To find which of 9 crystals of space group Amm2 reaches a Debye temperature of 190.0 K within 10.0 K, the candidates are calculated in turn with PET-OMat-S in UPET.

Before the search begins, the volume per atom of each candidate is taken from earlier calculations and listed in the table that follows.

```
candidate    volume per atom (Å³)
Th2LaCd3Ir3                22.984
Co4Ir2WMo                  12.775
Co5RhMo2                   12.010
Al3NiCuRh                  12.969
Y3Sc3FeSb2                 24.538
W3MoSi7Ge                  13.864
V2Co4Si3Ge                 12.805
Mg7PbTe2Se6                30.251
Th2FeReB8                  10.830
```

In earlier results for crystals of space group Amm2, the Debye temperature mostly falls as the volume per atom rises, so that a larger volume per atom goes with a lower Debye temperature. The candidates are chosen accordingly.

The first candidate is V2Co4Si3Ge, with a calculated Debye temperature of 392.2 K.

Since the value is too high, a candidate with a larger volume per atom is chosen next. This is Th2LaCd3Ir3, whose volume per atom is 22.984 Å³, and its result is 187.0 K.

The search is complete after two runs, because this crystal matches the target within the tolerance.